The question addressed here is which pressure gives GaP (zinc blende) a minimum direct gap of 3.068 eV, to within 0.008 eV. Runs are carried out with GLLB-SC in GPAW. Prior to these calculations, all structures had been relaxed using PBEsol. Calculations can be run only at the following settings: 0, 0.5, 1 and 2 GPa.

Run one is made at 0 GPa and gives 3.023 eV.

The first run was made at one end of the range of settings, and its value came out too low. Only settings on one side of it therefore remain, so 0.5 GPa was run next, giving 3.066 eV.

That lies within tolerance of the target of 3.068 eV, and the search stops after two runs.